The search covers 12 point defects in crystals that contain tungsten, looking for a defect formation energy of 6.44 eV with a tolerance of 0.20 eV. Each candidate is calculated separately with r2SCAN+D3(BJ) in VASP 6.6.1.

For each candidate, the outward shift of the neighbours is known from earlier calculations and appears in the following table.

```
candidate  crystal structure                                                     defect  mean outward shift of neighbours (Å)
WMo3Se2S6               Pmm2  S-on-Mo antisite (next to 2 S and 4 Se), cell of 24 atoms                                  0.04
TaWSe2S2                P3m1                               Ta vacancy, cell of 23 atoms                                  0.04
TaWS4                  P-6m2                                W vacancy, cell of 23 atoms                                  0.06
W2Mo2Se7S                 Pm                 Se vacancy (site 4 of 7), cell of 23 atoms                                 −0.07
WMoSe4                 P-6m2                 Se vacancy (next to 3 W), cell of 23 atoms                                 −0.08
TaWSeS3                 P3m1                                W vacancy, cell of 23 atoms                                  0.03
ZrWSeS3                 P3m1                         S-on-Se antisite, cell of 24 atoms                                 −0.03
WMo3SeS7                  Cm                  S vacancy (site 6 of 7), cell of 23 atoms                                 −0.03
NbWMo2Se8               Pmm2                 Mo vacancy (site 1 of 2), cell of 23 atoms                                 −0.01
W2SeS3                  P3m1           Se-on-W antisite (next to 6 S), cell of 24 atoms                                  0.08
W2TeSe2S                P3m1          Te-on-Se antisite (site 1 of 2), cell of 24 atoms                                  0.05
W3MoS8                  Pmm2                  S vacancy (site 3 of 4), cell of 23 atoms                                 −0.04
```

Within point defects in crystals that contain tungsten, those with a larger outward shift of the neighbours have mostly shown a higher defect formation energy in earlier results, and the selection follows this rule. Calculation starts with the S-on-Mo antisite in WMo3Se2S6, whose defect formation energy comes out at 5.93 eV. With the result below the target, the search moves to a larger outward shift of the neighbours and takes the Te-on-Se antisite in W2TeSe2S (0.05 Å), which gives 0.88 eV. Against the rule of thumb, the value for the Te-on-Se antisite in W2TeSe2S is further from the target than before. The outward shift of the neighbours is therefore not all that counts, and further candidates follow. The next candidate, the Se-on-W antisite in W2SeS3, has a larger outward shift of the neighbours of 0.08 Å, chosen because the last result was too low. Its result is 6.29 eV. The search therefore ends here, with this crystal as the one sought.